### Which of the tungsten-doped crystals that contain nitrogen has the change in volume per atom I want?

The question now is which of 13 tungsten-doped crystals that contain nitrogen has a change in volume per atom of 0.59 %, to within 0.07 %. I calculate the change in volume per atom with r2SCAN in the unnamed code, one candidate at a time.

I start from the distance to the site's neighbours of the candidates, which is known from earlier calculations:

| candidate | crystal structure | defect | mean distance to neighbours (Å) |
|---|---|---|---|
| Ti2AlN | P6_3/mmc | W-doped, cell of 32 atoms | 2.136 |
| ZrN | rock salt | W-doped, cell of 32 atoms | 2.284 |
| HfNbCN | R3m | W-doped, cell of 28 atoms | 2.231 |
| Ti3Nb2CN4 | Cm | W-doped, cell of 30 atoms | 2.178 |
| Zr3NbC2N2 | R-3m | W-doped, cell of 32 atoms | 2.237 |
| TiCrN2 | R-3m | W-doped, cell of 28 atoms | 2.125 |
| Ta2Mo2CN | I-4m2 | W-doped, cell of 30 atoms | 2.151 |
| TaNb4N5 | P-6m2 | W-doped, cell of 40 atoms | 2.195 |
| Hf2Ti3CN4 | R-3m | W-doped, cell of 40 atoms | 2.180 |
| Si2N2O | Cmc2_1 | W-doped, cell of 60 atoms | 1.945 |
| TaMoN2 | P-6 | W-doped, cell of 36 atoms | 2.117 |
| Ti2NbN3 | I4/mmm | W-doped, cell of 30 atoms | 2.146 |
| Hf2InN | P6_3/mmc | W-doped, cell of 32 atoms | 2.247 |

Among tungsten-doped crystals that contain nitrogen, a larger distance to the site's neighbours has mostly gone with a smaller change in volume per atom in earlier results, so I let that steer the search. For W-doped Hf2Ti3CN4, the first candidate, I find 0.15 %. The value falls short, so I look for a smaller distance to the site's neighbours and pick W-doped TiCrN2, at 2.125 Å. Its result is 0.63 %. This is near enough to 0.59 %, and I take this crystal as the one sought.